ReMoS4 (Cm): adjusting strain along [010] under uniaxial stress to reach a required density of states near the Fermi level

At which strain along [010] under uniaxial stress does the density of states near the Fermi level of ReMoS4 (Cm) reach 0.405 states/eV per atom, within 0.005 states/eV per atom? This is answered by calculations with PBEsol in SIESTA. All calculations used structures previously relaxed with PBE+D3(BJ). Only the settings -2.4, -1.2, 0, +1.2 and +2.4 % can be computed.

The search starts at 0 %. The result there is 0.441 states/eV per atom. The value is too high. To learn which way it moves, a second run is made at -1.2 %, and the result is 0.419 states/eV per atom. The last two results, joined by a straight line, meet the target at about -2.0 %. At -2.4 %, the available setting closest to this, the result is 0.406 states/eV per atom. Since this value is within the tolerance, no further run is needed. In total, the search took three runs.